### A screen of point defects in crystals that contain germanium for a target defect formation energy

The question here is which of 10 point defects in crystals that contain germanium has a defect formation energy of 1.7 eV to within 0.3 eV. We calculate the defect formation energy candidate by candidate with PBEsol, using VASP 6.6.1.

For reference, the table below lists the outward shift of the neighbours of each candidate, taken from earlier calculations.

| candidate | crystal structure | defect | mean outward shift of neighbours (Å) |
|---|---|---|---|
| In2SiGeO7 | Cm | In vacancy, cell of 32 atoms | 0.322 |
| Ge2SiN4 | Cc | Ge vacancy (site 2 of 2), cell of 27 atoms | 0.059 |
| MgZnGe2O6 | R3 | Mg vacancy, cell of 39 atoms | 0.072 |
| Si7Ge | P3m1 | Si vacancy (site 3 of 7), cell of 31 atoms | 0.371 |
| Fe3Ge | Cu3Au type | Ge vacancy, cell of 31 atoms | −0.053 |
| HfNi2PdGe2 | P4mm | Ni-on-Hf antisite, cell of 24 atoms | −0.064 |
| Co4Si3Ge | R3 | Co-on-Ge antisite, cell of 32 atoms | −0.028 |
| Si3Ge | C2 | Si-on-Ge antisite, cell of 24 atoms | −0.034 |
| Ti2SiGe | P-6m2 | Ti vacancy, cell of 35 atoms | −0.196 |
| Mg2SiGeN4 | I-4 | Si vacancy, cell of 39 atoms | 0.355 |

Among point defects in crystals that contain germanium, a larger outward shift of the neighbours has mostly gone together with a higher defect formation energy in earlier results. This trend guides which candidate we try next. The first candidate is the Co-on-Ge antisite in Co4Si3Ge, with a defect formation energy of 1.3 eV. Being below the target, this calls for a candidate with a larger outward shift of the neighbours. The Mg vacancy in MgZnGe2O6, at 0.072 Å, gives 9.1 eV. The value lies above the target, so we move to the Ge vacancy in Ge2SiN4, whose smaller outward shift of the neighbours of 0.059 Å should help. It gives 8.3 eV. Our results, together with the rule that guided the search, narrow the outward shift of the neighbours of the wanted crystal to a window from −0.028 Å to 0.059 Å. No untried candidate lies in that window, so the search ends here after three runs. The closest result was 1.3 eV for the Co-on-Ge antisite in Co4Si3Ge.